This search goes through 17 crystals of space group P-6m2 to find an elastic constant C33 of 516.36 GPa within 20.00 GPa. The calculations use SevenNet-l3i5 in SevenNet, one candidate at a time.

We list the mean nearest-neighbour distance of the candidates in the table below. The values are taken from earlier calculations.

```
candidate   mean nearest-neighbour distance (Å)
Ba2Sc2As2C                               2.7307
Al3Cu3Ru2                                2.4628
Y6ZnAg                                   3.2600
NbCo6Mo                                  2.4868
Co3Cu5                                   2.3011
HfWN2                                    2.2487
ZrHfN2                                   2.2768
Na4SrCS                                  2.6911
Co2AuSn                                  2.5114
HfMoN2                                   2.2354
Ca3TiAs2C                                2.6418
YGaRu3Bi                                 2.7250
Ca3TiP2C                                 2.5741
InNi4Si                                  2.3773
Ca3TiBi2C                                2.7593
Co5Pd                                    2.4806
Mg3CuS4                                  2.4499
```

For crystals of space group P-6m2, earlier results link the mean nearest-neighbour distance to the elastic constant C33. Those with a larger mean nearest-neighbour distance mostly have a lower elastic constant C33. The search makes use of this trend.

The first calculation, for Al3Cu3Ru2, gives 209.87 GPa. Too low a result calls for a smaller mean nearest-neighbour distance. The candidate HfMoN2, at 2.2354 Å, gives 541.98 GPa. From a straight line through the last two results, the target lies at a mean nearest-neighbour distance of about 2.2529 Å. The next candidate is HfWN2, with 2.2487 Å. Its result is 598.60 GPa. Contrary to the expected trend, HfWN2 lies further from the target. The mean nearest-neighbour distance alone does not decide the outcome. Since the value is too high, InNi4Si is taken next for its larger mean nearest-neighbour distance of 2.3773 Å. The result is 261.10 GPa. Drawing a straight line through the last two results gives a mean nearest-neighbour distance near 2.2800 Å. ZrHfN2, with a mean nearest-neighbour distance of 2.2768 Å, is the nearest candidate left and yields 513.38 GPa. This crystal meets the target within the tolerance. The search is complete.